Looking among crystals that contain mercury for one with the wanted minimum direct gap

We want to find, among 12 crystals that contain mercury, one with a minimum direct gap of 1.34 eV, give or take 0.04 eV. I calculate the minimum direct gap with MS2 in GPAW for one candidate after the other. These values were computed on structures that had already been relaxed with PBEsol.

For every candidate the mean atomic mass is already available, as shown in the following table.

| candidate | structure | mean atomic mass (u) |
|---|---|---|
| NaLiHgTe2 | P-4m2 | 97.14 |
| Zn5HgS6 | P3m1 | 59.99 |
| Li2HgGeO4 | C222_1 | 43.89 |
| MgZnHg2Te4 | Pmm2 | 125.16 |
| CaHgAsI | Pmm2 | 110.62 |
| HgTe | P3_221 | 164.09 |
| ZnCdHgTe3 | P3m1 | 126.86 |
| MgZnHg2Se4 | Pmm2 | 100.84 |
| MgZnHg2S4 | Pmm2 | 77.39 |
| CaZnHgTe3 | P3m1 | 114.81 |
| Ga2HgSe4 | I-4 | 93.70 |
| MgZnHgTe3 | P3m1 | 112.18 |

What helps here is that, for crystals that contain mercury, earlier results show a higher mean atomic mass mostly going with a smaller minimum direct gap. I picked candidates on that basis.

First came HgTe. Its minimum direct gap came out at 0.63 eV. The result lies below the target. The next candidate was CaZnHgTe3, with a lower mean atomic mass of 114.81 u, and it gave 0.70 eV. Since the result is below the target, I moved to a lower mean atomic mass and took MgZnHg2S4 (77.39 u), which gave 0.98 eV. The value is too low, so the next choice was Zn5HgS6, whose mean atomic mass is lower at 59.99 u. It came out at 1.33 eV. Since that is close enough to 1.34 eV, this crystal is the one the search was meant to find, and the search ends after four runs.